Searching films with (11-20) faces for a desired electron affinity

The question here is which of 12 films with (11-20) faces has an electron affinity of 4.3 eV to within 0.1 eV. We calculate the electron affinity candidate by candidate with PBEsol+D3, using SIESTA. The geometries used throughout were relaxed beforehand with PBE, a different method from the one used for the properties.

Earlier calculations give the band gap for every candidate, as summarised in the following table.

```
candidate          crystal structure    film  band gap (eV)
InN(11-20)                  wurtzite  10.7 Å          0.393
MgZn3Se2S2(11-20)               P3m1   8.0 Å          2.564
ZnCdO2(11-20)                    R3m   3.4 Å          1.710
AlIn2As2P(11-20)                P3m1   8.4 Å          1.299
AlGa2AsP2(11-20)                P3m1   5.9 Å          0.439
Zn3CdO4(11-20)                  P3m1   6.7 Å          1.236
MgZn4SeS4(11-20)                 R3m   7.8 Å          2.798
Cd3Hg2SeS4(11-20)                R3m   8.5 Å          1.350
AlGa4Sb5(11-20)                  R3m   4.4 Å          1.110
Al2InSb3(11-20)                 P3m1   6.7 Å          0.168
GaAlSb2(11-20)                   R3m  11.0 Å          0.592
InAlN2(11-20)                    R3m   8.3 Å          0.765
```

In earlier results for films with (11-20) faces, candidates with a larger band gap mostly had a smaller electron affinity, so we let the band gap steer the search. We begin with MgZn3Se2S2(11-20), whose electron affinity comes out at 3.4 eV. Since the value is too low, the next candidate should have a smaller band gap. We chose Zn3CdO4(11-20), with 1.236 eV, and found 4.5 eV. The last two results, joined by a straight line, suggest a band gap of about 1.477 eV. Among the remaining crystals, Cd3Hg2SeS4(11-20) with 1.350 eV is closest. Its result is 4.3 eV. That result lies within the tolerance, which makes this crystal the one sought. The search took three runs in total.